## FePdPb4 (I422): dependence of the net spin moment per atom on share of Pb replaced by Sn

Calculations with PBEsol in VASP were used to find the share of Pb replaced by Sn that brings the net spin moment per atom of FePdPb4 (I422) to 0.25 μB within 0.01 μB. Calculations are available only at 0, 25, 50, 75 and 100 %.

The initial calculation at 50 % yields 0.31 μB. The result lies above the target. A second run at 100 %, needed to establish the direction, gives 0.19 μB. Drawing a straight line through the last two points places the target at about 75 %. The run at 75 %, the nearest available setting, gives 0.25 μB. The result agrees with the target of 0.25 μB within the tolerance, so no further runs were made.